### Identification of a crystal with a specified band gap among crystals that contain tin

This section describes a search among 14 crystals that contain tin for a band gap of 1.03 eV, with a tolerance of 0.20 eV. Calculations are performed with mBJ in VASP, one candidate at a time. Prior to these calculations, all structures were relaxed with PBEsol.

The following table gives the known mean atomic mass of every candidate.

| candidate | structure | mean atomic mass (u) |
|---|---|---|
| CdSnSe2 | R-3m | 97.27 |
| MgZn2SnO4 | P1 | 42.22 |
| MgSnSeS | R3m | 63.51 |
| Hf2SiSnO8 | Imm2 | 52.65 |
| Sr3HfSnO7 | I4mm | 56.00 |
| Mg4SiSnO8 | F-43m | 26.57 |
| GeSnSe3S | P1 | 76.72 |
| Ge3SnSe4 | Pm | 81.56 |
| TiSn3Se2S6 | Cm | 62.86 |
| Ge4SnTe5 | Cm | 104.72 |
| HfSnPb2O6 | P4/m | 80.76 |
| BaSrZrSnO6 | F-43m | 53.09 |
| ZrHfSiSnO8 | Pmmm | 45.38 |
| Sn3SeS2 | Immm | 83.20 |

Among crystals that contain tin, earlier results show that the band gap is mostly smaller where the mean atomic mass is higher. The candidates are chosen with this in mind.

For ZrHfSiSnO8, the first candidate, the calculated band gap is 3.09 eV.

This result is above the target, so a crystal with a higher mean atomic mass is taken next: MgSnSeS, whose mean atomic mass is 63.51 u. It gives 0.96 eV.

This is within the tolerance around the target of 1.03 eV, so this crystal is the one sought. The search is ended after two runs.